Target: a volume per atom of 19.80 Å³ ± 0.01 Å³ for ZnS (R3m), by adjusting the strain along [1-100] under uniaxial stress. Calculations: Stillinger-Weber, LAMMPS. Settings available for runs: -1, -0.5, 0, +0.5 and +1 %. Intermediate values are not covered.

Starting at 0 %, the result is 19.75 Å³.

Stretching a crystal usually gives it more volume. With the value so far too low, the search continues at +0.5 %, which yields 19.78 Å³.

The last two runs, joined by a straight line, point to about +0.83 %. The closest setting we can use is +1 %, giving 19.81 Å³.

This matches the target of 19.80 Å³ within tolerance. The search stops after three runs.